This entry searches 9 crystals that contain lithium for a minimum direct gap of 0.74 eV, allowing a deviation of 0.10 eV. Each candidate is calculated separately with PBE in Elk. These calculations start from structures that had been relaxed with PBEsol. Known in advance for all candidates is the mean atomic mass, as listed here:

| candidate | mean atomic mass (u) |
|---|---|
| Li3N (P6/mmm) | 8.7 |
| Li3Bi (P6_3/mmc) | 57.4 |
| Li2HCl (R-3m) | 12.6 |
| BaLiP (P-62m) | 58.4 |
| LiF (wurtzite) | 13.0 |
| Li3N (P6_3/mmc) | 8.7 |
| LiZnSb (P6_3mc) | 64.7 |
| LiAgSe (half-Heusler) | 64.6 |
| Na2Li2SeO (R3m) | 25.8 |

Earlier results for crystals that contain lithium show that those with a higher mean atomic mass mostly have a smaller minimum direct gap. This guides the choice of candidates.

Starting with LiZnSb, one obtains a minimum direct gap of 0.43 eV. A lower mean atomic mass is called for, as the last value was too low. For LiAgSe, with a mean atomic mass of 64.6 u, the calculation gives 0.26 eV. For LiAgSe, the value departs from the target rather than approaching it, which shows that the mean atomic mass is not all that matters. The search goes on. A lower mean atomic mass is called for, as the last value was too low. For BaLiP, with a mean atomic mass of 58.4 u, the calculation gives 0.78 eV. This value agrees with the target of 0.74 eV within the tolerance, so this crystal is the one sought.